Search among crystals that contain carbon for a target band gap

Goal: find which of 12 crystals that contain carbon has a band gap of 6.514 eV, within 0.100 eV. Candidates are calculated one at a time with rVV10 in the unnamed plane-wave code.

The table lists the mean nearest-neighbour distance of each candidate as obtained in earlier calculations.

| candidate | mean nearest-neighbour distance (Å) |
|---|---|
| H2C4NO (P2_1/c) | 1.229 |
| H2C3S2 (P2_1/c) | 1.317 |
| C4S3F4 (P-1) | 1.514 |
| CdCN2 (R-3m) | 1.528 |
| TaSiSnC (P3m1) | 2.247 |
| CO2 (Pa-3) | 1.172 |
| Ti2Si4C5 (R-3m) | 1.959 |
| CuC2N3 (Cmcm) | 1.300 |
| HC5SIO (P2_1/c) | 1.406 |
| Si7GeC8 (P3m1) | 1.907 |
| NaHgB2C2 (P-3m1) | 1.988 |
| CuH12C4N20F2 (P4nc) | 1.219 |

In earlier results for crystals that contain carbon, the band gap is mostly smaller where the mean nearest-neighbour distance is larger. This is used to pick candidates.

The first calculation, for Ti2Si4C5, gives 0.000 eV. The value falls short, so we choose a smaller mean nearest-neighbour distance. CO2, with 1.172 Å, gives 6.493 eV. This is the crystal that was looked for, and the search ends.